Finding the biaxial strain in the (001) plane that gives InBiO3 (Pnma) the required volume per atom

The question is at which biaxial strain in the (001) plane the volume per atom of InBiO3 (Pnma) reaches 14.43 Å³, within 0.02 Å³. We answer it with PBE+D3 calculations in CP2K. Keep in mind that the calculations are available at 0, +1, +2 and +3 % and at no other settings.

We start at 0 %. This gives 14.29 Å³. The current value is too low, and stretching a crystal usually gives it more volume. This points to +2 % as the next setting. The run gives 14.58 Å³.

Fitting a straight line to the last two runs gives about +1.0 %. The nearest available setting, +1 %, yields 14.43 Å³. This is acceptably close to the target of 14.43 Å³, so the search is complete.